Calculations with PBEsol in VASP 6.6.1 are used to find a suitable strain along [0001] under uniaxial stress for GaInBP3 (P3m1). The target is an isotopically pure lattice thermal conductivity at 300 K of 7.1 W/(m K). The tolerance is 0.1 W/(m K). The available settings are limited to -3, -2, -1 and 0 %.

The search starts at 0 %. The result is 8.6 W/(m K).

The first run used the setting at one end of the range, and its value is too high. Only settings on one side of it remain. The next run uses −1 %. It gives 7.9 W/(m K).

The last two results define a straight line. This line meets the target at about −2.1 %. The next run uses the nearest setting, −2 %, and gives 7.1 W/(m K).

The result matches the target of 7.1 W/(m K) within the tolerance. No further runs are needed.